The target is a mean nearest-neighbour distance of 2.11 Å with a tolerance of 0.02 Å, among 9 crystals that contain copper. Calculations use PBEsol in VASP, one candidate at a time. The mean atomic mass of each candidate is already known:

| candidate | mean atomic mass (u) |
|---|---|
| CuCl (I4_1/amd) | 49.50 |
| MgCu3O4 (Pm-3m) | 34.87 |
| CuSbSe2O8 (Pm) | 39.27 |
| LuCuPI (P3m1) | 99.10 |
| CuIr (Cmmm) | 127.88 |
| Al2NiCu (P2/m) | 44.05 |
| MgCuBi (half-Heusler) | 98.94 |
| CuAuAs (P4/nmm) | 111.81 |
| Cu5AgPtRu (Pmm2) | 90.22 |

Earlier calculations on crystals that contain copper show mean atomic masses and mean nearest-neighbour distances rising mostly together: a higher mean atomic mass tends to come with a larger mean nearest-neighbour distance. The search relies on this. We begin with Cu5AgPtRu. Its mean nearest-neighbour distance comes out as 2.51 Å. This is too high, so the next candidate has a lower mean atomic mass: CuCl, at 49.50 u. It gives 2.11 Å. The result meets the target, so this crystal ends the search.